We seek the strain along [110] under uniaxial stress at which GaInSb2 (P4/mmm) has a volume per atom of 25.74 Å³, to within 0.02 Å³, and determine it with LDA calculations in SIESTA. Calculations are available only at the following settings: 0, +1, +2 and +3 %.

Starting at +1 %, we find 25.42 Å³. The value so far is too low. Since stretching a crystal usually gives it more volume, the next setting lies on the side that corrects this, and it is +3 %. It gives 25.74 Å³. The target of 25.74 Å³ is thus met within the tolerance, and the search ends.